# Finding the biaxial strain in the (001) plane that gives Ti2N (I4_1/amd) the wanted mean nearest-neighbour distance

For Ti2N (I4_1/amd), we search for the biaxial strain in the (001) plane that gives a mean nearest-neighbour distance of 2.077 Å within 0.005 Å, calculating each setting with GFN1-xTB in tblite. Keep in mind that calculations are available only at -3, -1.5, 0 and +1.5 %, so the answer has to be one of these settings.

We start at −1.5 % and obtain 2.049 Å. So far the result is too low. Recall that stretching a crystal usually moves its atoms apart. Following that, we try +1.5 % next and obtain 2.111 Å. From the last two runs, a linear estimate gives roughly −0.1 %. The closest available choice is 0 %, where we find 2.080 Å. This is within the tolerance, so the search stops here.